**Searching films that contain magnesium for a wanted surface energy**

We're looking through 14 films that contain magnesium for a surface energy of 0.31 J/m², with a tolerance of 0.06 J/m². The surface energy of each candidate is calculated with SevenNet-l3i5 in SevenNet 0.13.0 as we go. Here is the mean nearest-neighbour distance for every candidate, taken from earlier calculations:

```
candidate         crystal structure    film  mean nearest-neighbour distance (Å)
MgAg2GeTe4(100)               I-42m   9.5 Å                                 2.66
MgZnF4(100)                    Cmmm   6.7 Å                                 1.98
Mg3Te2S(11-20)                 P3m1   6.5 Å                                 2.59
MgMnGe(100)                  P4/nmm   5.8 Å                                 2.47
Ca2MgPdPt(100)                 Imm2   8.7 Å                                 2.72
MgO(10-10)                 wurtzite  14.3 Å                                 1.96
MgMnMo2N4(11-20)              P-3m1   5.7 Å                                 1.96
MgZnCd2S2O2(110)               Amm2   7.0 Å                                 2.07
MgGa3Ni4(10-10)                R-3m   3.6 Å                                 2.39
MgHf2O5(001)                   Cmcm   5.2 Å                                 1.94
SrMgO2(001)                    Pnma  10.8 Å                                 2.12
MgHgTeSe(11-20)                 R3m   8.9 Å                                 2.67
LiMg2Pt(110)                Heusler   9.0 Å                                 2.72
Mg2Cd3Te4Se(010)                 Cm   6.9 Å                                 2.73
```

Because earlier results for films that contain magnesium show a larger mean nearest-neighbour distance mostly paired with a lower surface energy, the mean nearest-neighbour distance guides which candidate to try.

1. First up is SrMgO2(001), at 0.99 J/m².
2. The value is too high. A crystal with a larger mean nearest-neighbour distance is taken next, Mg3Te2S(11-20) (2.59 Å), and gives 0.31 J/m².

So the search is over, since this crystal is the one being looked for.